### Which biaxial strain in the (001) plane gives HfSn3O8 (Cmmm) the required volume per atom

PBE calculations in CP2K locate the biaxial strain in the (001) plane that gives HfSn3O8 (Cmmm) a volume per atom of 12.509 Å³, within 0.010 Å³. The setup permits calculations at -1.5, -1, -0.5 and 0 % and at no other settings.

The search begins at 0 %, which gives 12.757 Å³.

The current result is too high, and stretching a crystal usually gives it more volume. The search therefore tries -1 % next and obtains 12.588 Å³.

A straight line through the last two runs reaches the target at about -1.47 %. The nearest available setting is -1.5 %, which gives 12.505 Å³.

This is close enough to 12.509 Å³ to meet the tolerance, so no further runs follow.

For reference, the table lists each run described above in order of execution.

```
strain (%)  volume per atom (Å³)
0                         12.757
-1                        12.588
-1.5                      12.505
```